### How the biaxial strain in the (0001) plane sets the volume per atom of Si3Ge5 (P3m1)

This section asks which biaxial strain in the (0001) plane gives Si3Ge5 (P3m1) a volume per atom of 21.351 Å³, within 0.060 Å³. Each run is a PBEsol calculation in GPAW 26.7.0. Runs can be carried out at -1.2, 0, +1.2 and +2.4 % but not in between or beyond these settings.

At 0 %, the starting point, the result is 21.782 Å³. It is well established that stretching a crystal usually gives it more volume. With the current value too high, the sensible next choice is -1.2 %, and it yields 21.358 Å³. This meets the tolerance, and the search ends here, having taken two runs in total.